**Looking among films that contain titanium for one with the wanted density of states near the Fermi level**

Using PBEsol in Quantum ESPRESSO, the density of states near the Fermi level of 8 films that contain titanium is calculated one at a time until one comes to 0.675 states/eV per atom, within 0.020 states/eV per atom.

We already have the mean nearest-neighbour distance of each candidate from earlier calculations. I have listed them here:

```
candidate        crystal structure                    film  mean nearest-neighbour distance (Å)
TiTa2C3(001)                  Immm                  18.7 Å                                2.162
TiWSi2(100)                 Pmn2_1                   6.0 Å                                2.443
TiN(10-10)               NiAs type                  10.1 Å                                2.059
TiTaAlSi(11-20)                  –  7 Å, Al at the surface                                2.508
TiVS2(010)                  Pmc2_1                   5.8 Å                                2.298
TiNbSi2(010)                  Immm                   8.9 Å                                2.569
TiNbCN(110)                 P4/mmm                   6.5 Å                                2.101
ZrTiS2(110)                   P4mm                   4.9 Å                                2.469
```

In earlier results for films that contain titanium, the ones with a larger mean nearest-neighbour distance were mostly also the ones with a higher density of states near the Fermi level, and that guided the order of the search.

Starting with TiNbCN(110), the result was 0.398 states/eV per atom.

The result lies below the target. The next candidate was TiWSi2(100), with a larger mean nearest-neighbour distance of 2.443 Å, and it gave 0.686 states/eV per atom.

Since that is close enough to 0.675 states/eV per atom, this crystal is the one the search was meant to find, and the search ends after two runs.